Task: among 13 crystals of space group P6_3mc, find one with a mean nearest-neighbour distance of 2.4555 Å ± 0.0400 Å. Each candidate is calculated separately with PBEsol in VASP 6.6.1. The table gives the known mean atomic mass of every candidate.

```
candidate  mean atomic mass (u)
HfC                          95
Ga3AsN2                      52
Ga2InN3                      49
Mg2Pd3O8                     38
CdHgS2                       94
TaC                          96
AgCSN                        41
Zn2CdO3                      49
SiPbC2                       65
SmAuSn                      155
VBC2                         21
TaNiGe                      104
LiTlGe                       95
```

Earlier results for crystals of space group P6_3mc show that those with a higher mean atomic mass mostly have a larger mean nearest-neighbour distance. This guides the choice of candidates.

We start with AgCSN and obtain 1.5337 Å.

Below the target. Next is TaNiGe, whose mean atomic mass is higher at 104 u, with a result of 2.4592 Å.

It meets the target 2.4555 Å, and the search ends with this crystal.